Adjusting the shear strain between [1-100] and [11-20] to obtain the required mean nearest-neighbour distance in SnSe2 (CdI2 type)

The aim is to find the shear strain between [1-100] and [11-20] at which the mean nearest-neighbour distance of SnSe2 (CdI2 type) reaches 2.7217 Å, to within 0.0010 Å. This is answered with PBE+D3(BJ) calculations in VASP. Runs may be carried out at 0, +1.5, +3 and +4.5 %, and at no other settings.

At 0 %, the starting point, the result is 2.7314 Å. Next is +1.5 %, which gives 2.7218 Å. It was chosen because the first run, at an extreme of the range, gave a value above the target, so only one side of the range was left to search. The result is within tolerance, which concludes the search.